### On the biaxial strain in the (001) plane at which PbTe (rock salt) attains a prescribed in-plane stress

For PbTe (rock salt), the aim is an in-plane stress of −3.326 GPa, within 0.500 GPa, and the quantity to be varied is the biaxial strain in the (001) plane. The calculations were carried out at the PBEsol level in CP2K 2026.2. Calculations are, however, available only at -3, -1.5, +1.5 and +3 %, so the answer must be drawn from these settings alone.

We begin at −3 %, which gives −4.655 GPa. It is known that more stretching needs more tensile stress. As the result obtained so far is too low, the search moves accordingly to +1.5 %, where the value is 1.716 GPa. Taking the last two results to lie on a straight line gives an estimate of about −2.1 %, and the run is made at the nearest available setting, −1.5 %. It gives −2.101 GPa. Thus no available setting reproduces the target of −3.326 GPa to within the tolerance. It lies between the values obtained for the adjacent settings −3 % and −1.5 %. The closer is −1.5 %, with −2.101 GPa, and interpolating in a straight line between the two gives about −2.2 %.